One at a time, 9 point defects in crystals that contain nitrogen are examined with PBEsol in VASP 6.6.1 to find a crystal whose maximum gap near the Fermi level comes to 0.732 eV, within 0.060 eV. Each candidate's distance to the site's neighbours is known from earlier work of this kind and is shown in the following table.

```
candidate  crystal structure                      defect  mean distance to neighbours (Å)
NbNO                  P2_1/c                       25% C                           2.1453
PtN2                    Pa-3  Ir-doped, cell of 24 atoms                           2.0535
ScAl2N3                   Cm                     5.56% C                           2.0308
YScInN3                 P3m1  Sr-doped, cell of 24 atoms                           2.4829
YSc2AlN4                  Cm   O-doped, cell of 32 atoms                           2.2923
ZnSiN2                  R-3m  Ga-doped, cell of 28 atoms                           2.1966
Si3N4                   P31c  Ce-doped, cell of 28 atoms                           2.1617
YScAlInN4                 Cm   C-doped, cell of 32 atoms                           2.3119
Ga2B3N5                   Cm  Sn-doped, cell of 30 atoms                           2.0523
```

Earlier results for point defects in crystals that contain nitrogen show that those with a larger distance to the site's neighbours mostly have a smaller maximum gap near the Fermi level, and this guides the choice among the candidates.

The first candidate is Sn-doped Ga2B3N5, whose maximum gap near the Fermi level comes out as 2.161 eV.

Too high, then. Moving to a larger distance to the site's neighbours leads to C-doped YScAlInN4 (2.3119 Å), for which the calculation returns 0.783 eV.

This crystal is therefore the one sought, and the search ends here.